Selection from crystals that contain zirconium by maximum zone-centre phonon frequency without LO shift

The search covers 14 crystals that contain zirconium, with the aim of finding a maximum zone-centre phonon frequency without LO shift of 569.6 cm⁻¹ (tolerance 10.0 cm⁻¹). Candidates were calculated one after another with PET-OMat-S in UPET.

The bulk modulus of each candidate, taken from earlier calculations, is listed below.

```
candidate      structure  bulk modulus (GPa)
Zr4V4ReW3           C2/m                 163
ZrHf2TaSi8          C222                 140
CaZrNi4Ge4          C2/m                 121
ZrTaSi2           P4/mmm                 135
ZrSi2C3            I-4m2                 176
ScZrPt4            F-43m                 192
ZrRu2N3            P-3m1                 290
Zr2Fe8WMo           P3m1                 108
Zr2Ti3N5            Immm                 254
ZrNbSiGe             R3m                 126
Zr2HfN3           I4/mmm                 240
ZrPdTe4            P-3m1                  30
Zr2Ti2VN5           Immm                 242
Zr2CoNi2RuSi4       C222                 172
```

Among crystals that contain zirconium, a higher bulk modulus has mostly gone with a higher maximum zone-centre phonon frequency without LO shift in earlier results, and the selection was made accordingly. The calculation for ScZrPt4, taken first, yields 260.1 cm⁻¹. Too low. Moving to a higher bulk modulus, the next candidate is ZrRu2N3 (290 GPa), which yields 593.8 cm⁻¹. A straight line through the last two points reaches the target at a bulk modulus of about 283 GPa. Among the candidates not yet calculated, Zr2Ti3N5 (254 GPa) is closest and yields 562.2 cm⁻¹. The result matches the target of 569.6 cm⁻¹ within the tolerance, so this is the crystal sought.